Out of 10 crystals of space group I4/mmm that contain oxygen, we look for one with a mean nearest-neighbour distance of 2.4368 Å, within 0.0400 Å, and compute the mean nearest-neighbour distance one candidate at a time with PBEsol in VASP.

The table gives the mean atomic mass of each candidate, which we know from the start:

| candidate | mean atomic mass (u) |
|---|---|
| Mg4Bi2O | 75.88 |
| Ba2CaTi4PbO12 | 45.27 |
| V2O5 | 25.98 |
| SiO2 | 20.03 |
| As2SeO2 | 52.16 |
| Ba4Bi2O | 140.47 |
| Mg3Sn2As2O2 | 54.69 |
| Ca5Se4O | 53.23 |
| Zn2Sn3O5 | 56.69 |
| Ba2Sc2MnO6 | 46.86 |

Among crystals of space group I4/mmm that contain oxygen, a higher mean atomic mass mostly goes with a larger mean nearest-neighbour distance, judging by earlier results. That guides our choice here.

First up is Ba2Sc2MnO6. It comes out at 2.0718 Å. The result is below the target, so we go for a higher mean atomic mass. With Zn2Sn3O5, at 56.69 u, we get 2.0737 Å. That lands too low. We choose Mg4Bi2O, which has a higher mean atomic mass of 75.88 u, and get 2.4119 Å. So this is the crystal we are looking for, and we stop after three runs.